## Searching crystals of three elements for a target density of states near the Fermi level

Which of 9 crystals of three elements has a density of states near the Fermi level of 0.614 states/eV per atom, within 0.020 states/eV per atom? We calculate the density of states near the Fermi level with PBE+rVV10L in VASP, one candidate after another. A relaxation with r2SCAN provides the crystal structures used here.

We start from the known mean atomic mass of the candidates, listed below.

```
candidate  structure  mean atomic mass (u)
TiWO4           Cmmm                 49.28
Si2GeSn         P3m1                 61.88
LuCuSn        P6_3mc                119.08
HfWSi4          Amm2                 79.11
Zr5Al2C3        R-3m                 54.61
TiAl6Ru3        Amm2                 51.30
ZrSi3Ge4          Cm                 58.25
TiWSi4          Amm2                 57.34
Li2GaAu        F-43m                 70.14
```

For crystals of three elements, earlier results link a higher mean atomic mass to a mostly lower density of states near the Fermi level, and the search relies on this link.

We begin with Li2GaAu, which gives 0.296 states/eV per atom. To bring the result up, we take a crystal with a lower mean atomic mass, namely TiWO4 at 49.28 u. Its result is 0.603 states/eV per atom. With this value within the tolerance, the search has found its crystal after two runs.